We seek the biaxial strain in the (001) plane at which WMoO6 (Pm) has a band gap of 1.43 eV, within 0.03 eV. The calculations use rev-vdW-DF2 in Quantum ESPRESSO. We can run the calculation at -2, -1, 0, +1 and +2 %, and at no other setting.

First run: at +2 %, the value is 1.65 eV.
An extreme setting was tried first. The value there is too high. Only one direction is left open. Setting 0 % is run next. It yields 1.37 eV.
The runs at 0 % and +2 % lie on either side of the target. A run at +1 %, between them, follows. It returns 1.52 eV.
No available setting meets the target of 1.43 eV. It falls between the results for 0 % and +1 %. These two settings are neighbours. Neither is close enough. The nearer one is 0 % at 1.37 eV. Linear interpolation puts the target near +0.4 %.